Among 15 crystals that contain bromine, one is sought whose minimum direct gap equals 3.0 eV within 0.2 eV. The candidates are calculated one after the other with PBE0@PBE in GPAW 26.7.0. The geometries used here come from a relaxation carried out beforehand with PBEsol. The table below lists the mean atomic mass of each candidate, which is already known.

```
candidate,structure,mean atomic mass (u)
Ag3BrCl2,I4/mmm,79.1
LiSbBr2F2,Pmn2_1,54.4
CsBr,rock salt,106.4
KBrF6,R-3,29.1
Cs2SnPbBr6,P4/m,107.1
K2BrCl,P4/mmm,48.4
Na2BrCl,P4/mmm,40.3
CsPbBr3,cubic perovskite,116.0
K2SeBr6,Fm-3m,70.7
K4HBr3,P4/mmm,49.6
Cs2BrClO6,Cm,47.7
NaBrO3,P2_13,30.2
SrBr2,fluorite,82.5
Cs2NaYBr6,Fm-3m,85.7
K3BrCl2,I4/mmm,44.7
```

The choice is guided by earlier results for crystals that contain bromine: where the mean atomic mass is higher, the minimum direct gap mostly takes a smaller value.

The search begins with Cs2NaYBr6. Its minimum direct gap is calculated to be 6.5 eV.

The result lies above the target. The next choice is therefore CsPbBr3, whose mean atomic mass of 116.0 u is higher. Its result is 2.9 eV.

The search is thus complete: this crystal meets the requirement within the tolerance.